# The mean nearest-neighbour distance of Ni (fcc) as a function of pressure

The aim is to find the pressure that brings the mean nearest-neighbour distance of Ni (fcc) to 2.412 Å, within 0.002 Å. Each run is a PBEsol calculation in Quantum ESPRESSO 7.5. For reference, the available settings are 0, 3, 6 and 12 GPa, and no others.

We begin at 0 GPa, which gives 2.449 Å. The current value is too high. From physics, pressure usually brings the atoms closer together, so the search steps to 6 GPa. This gives 2.428 Å. The last two points define a straight line that meets the target at about 10.6 GPa. At 12 GPa, the closest available setting, the value is 2.411 Å. This falls within the tolerance, so the search is complete.

All runs described so far appear in the following table, in the order they were carried out.

```
pressure (GPa)  mean nearest-neighbour distance (Å)
0                                             2.449
6                                             2.428
12                                            2.411
```